Here the target is a volume per atom of 31.20 Å³, within 0.40 Å³. There are 11 crystals of space group Amm2 that contain arsenic to choose from. We work through them one at a time with PET-OMat-S in UPET.

The known values of mean atomic mass for the candidates are as follows.

| candidate | mean atomic mass (u) |
|---|---|
| Al2In2AsP3 | 56 |
| Ga4As3P | 67 |
| GaB3As2N2 | 35 |
| Na4Au2SbAs | 85 |
| Ga4SbAs3 | 78 |
| In4SbAs3 | 101 |
| GaIn3AsN3 | 66 |
| In4AsP3 | 78 |
| Ga4AsP3 | 56 |
| AlB3As4 | 45 |
| Al4AsP3 | 34 |

Earlier results for crystals of space group Amm2 that contain arsenic show a pattern. Those with a higher mean atomic mass mostly have a larger volume per atom. This guides our choice. We begin with GaIn3AsN3. It gives 17.82 Å³. This is below the target. Next comes In4SbAs3, whose mean atomic mass is higher: 101 u. It gives 31.37 Å³. The search ends here. This crystal is the one.